We seek the biaxial strain in the (0001) plane at which Ti2PbC (P6_3/mmc) attains an in-plane stress of -2.4 GPa, within 0.4 GPa, using PET-OMAD-S calculations in UPET 0.3.1. Calculations are, however, available only at -1.5, -0.75, +0.75 and +1.5 %, so the answer must be drawn from these settings alone.

A first calculation at -1.5 % produces -4.3 GPa. -0.75 % is the setting taken next. The reasoning is straightforward: the value is at present too low, and more stretching needs more tensile stress. At -0.75 % the calculation gives -2.2 GPa. As this is within the tolerance of the target, the search is complete, having required two runs in all.